We determine at what biaxial strain in the (0001) plane the minimum direct gap of Hf2TiS6 (P-3m1) comes to 0.399 eV within a tolerance of 0.007 eV. The calculations are carried out with PBE+D3(BJ) in VASP. Only the settings -0.8, 0, +0.8 and +1.6 % are admissible in the runs, which means that the search proceeds over these values alone.

The search opens with a run at −0.8 %, which gives 0.449 eV. The extreme setting used in the first run produced a value that was too high, which leaves only one side of the range open. The run with +0.8 % follows and gives 0.356 eV.

Drawing a straight line through the two most recent results, we estimate that the target is reached near +0.06 %. We therefore run at 0 %, the closest available setting, and obtain 0.401 eV. The result therefore agrees with the target of 0.399 eV within the tolerance, and no further runs are needed.